Searching among crystals that contain niobium for a given density of states near the Fermi level

Candidates from a set of 10 crystals that contain niobium are calculated in turn, with PW91 in SIESTA, until one has a density of states near the Fermi level within 0.050 states/eV per atom of 0.429 states/eV per atom. All structures had been relaxed with PBE before these calculations. For all candidates, the mean atomic mass is known in advance. The values are as follows.

```
candidate,structure,mean atomic mass (u)
Sr2TiNbO6,P4/mmm,41.20
ZrTi3NbN5,I4mm,39.78
TaNbCo6,P4/mmm,78.43
HfNb,Cmmm,135.70
HfNbN2,C2/m,74.85
HfNb,R-3m,135.70
TaNb2CO2,Cm,68.46
HfNbC2,P-6m2,73.85
Nb4N3,I4/mmm,59.09
TiNb3Ru5Mo,Pm,92.79
```

Among crystals that contain niobium, a higher mean atomic mass has mostly gone with a higher density of states near the Fermi level in earlier results. The choice of candidates follows this.

The first candidate is HfNbC2. Its density of states near the Fermi level comes out as 0.695 states/eV per atom. The value lies above the target. Next comes Nb4N3, which has a lower mean atomic mass, namely 59.09 u, and gives 0.411 states/eV per atom. The search is complete. This crystal is the one that was looked for.